Among 14 crystals that contain niobium, one with a longitudinal speed of sound of 5.2 km/s, within 0.1 km/s, was sought. Candidates were calculated one after another with MACE-MPA-0, using MACE 0.3.16.

Values of volume per atom from earlier calculations were available for all candidates and are given below.

```
candidate     structure  volume per atom (Å³)
Nb3C2              Pnma                  12.5
TaNbAl6            Cmmm                  15.3
TaNb4VC2N4           Cm                  10.8
TaNbN2             Amm2                  10.9
TaNbMo6          P4/mmm                  16.3
Zr3NbO8          I4/mmm                  11.2
Li3NbS4           P-43m                  29.1
Sr3Nb2SnO9       P4/mmm                  13.8
ZrTa2NbSi3Ge         Pm                  16.8
ZrNbWC3            P3m1                  11.5
Nb2P3             P-6m2                  16.4
ZrHf2NbO8          C222                  14.2
Nb15Al            Pm-3m                  18.1
TaNb2VC4            R3m                  10.8
```

The choice of candidates followed earlier results for crystals that contain niobium, in which a larger volume per atom mostly came with a lower longitudinal speed of sound. First, ZrHf2NbO8 was taken, giving a longitudinal speed of sound of 5.6 km/s. Since the value exceeded the target, the next candidate was TaNbMo6, with a larger volume per atom of 16.3 Å³. Its result was 6.3 km/s. For TaNbMo6, the result departed from the target in spite of its volume per atom, so the rule of thumb did not fully hold. To bring the value down, Nb15Al was calculated next, its volume per atom being 18.1 Å³ and thus larger. The result was 4.8 km/s. From the last two results, a straight line gave a volume per atom of about 17.6 Å³ for the target. ZrTa2NbSi3Ge, at 16.8 Å³, was the nearest remaining crystal and gave 5.2 km/s. This was the crystal sought, and the search ended after four runs.